Finding the strain along [100] under uniaxial stress at which Pt2Si (I4/mmm) reaches a target volume per atom

Question: what strain along [100] under uniaxial stress gives Pt2Si (I4/mmm) a volume per atom of 15.49 Å³, within 0.01 Å³? The runs below use PBEsol as implemented in CP2K. Runs are available at 0, +1.2, +2.4 and +3.6 % and at no other settings.

I start at 0 % and obtain 15.45 Å³.

The value so far is too low. Since stretching a crystal usually gives it more volume, I moved to +1.2 %, which gives 15.49 Å³.

This result lies within the tolerance of the target, and I stop after two runs.